## The strain along [010] under uniaxial stress at which Si3Ge2SnN8 (Pm) attains a specified uniaxial stress

This brief records a search for the strain along [010] under uniaxial stress that brings the uniaxial stress of Si3Ge2SnN8 (Pm) to -7.32 GPa, to within 0.70 GPa, using PBE as implemented in VASP. Calculations are available only at the following settings: -2, -1, +1 and +2 %.

The run at +2 % returns 6.96 GPa. At this stage the result is too high. It is known that more stretching needs more tensile stress. The search therefore moves to +1 %, where the value is 3.58 GPa. A straight line through the last two runs reaches the target at about -2.2 %. The nearest available setting, -2 %, gives -7.79 GPa. The target is thereby reached within the tolerance, which ends the search after a total of three runs.